# Finding the right share of Se replaced by Te for a chosen mean nearest-neighbour distance in GaInSeS (P-6m2)

The goal is a mean nearest-neighbour distance of 2.55 Å for GaInSeS (P-6m2), give or take 0.01 Å. The question is what share of Se replaced by Te gets there. We use PET-OMat-S+D3(BJ) calculations in UPET to find out. Runs were possible at a fixed set of settings only. These were 0, 16.7, 50, 83.3 and 100 %.

At 0 %, the calculation gives 2.51 Å. The first run sat at one end of the range of settings, and its value was too low. That leaves only settings on one side. The next run uses 16.7 %. It gives 2.52 Å. We keep going the same way, to 83.3 %. That gives 2.59 Å. A linear estimate from the last two results points to about 45 %. We run the closest setting, 50 %, and get 2.55 Å. This is close enough to the target of 2.55 Å. The search stops after four runs.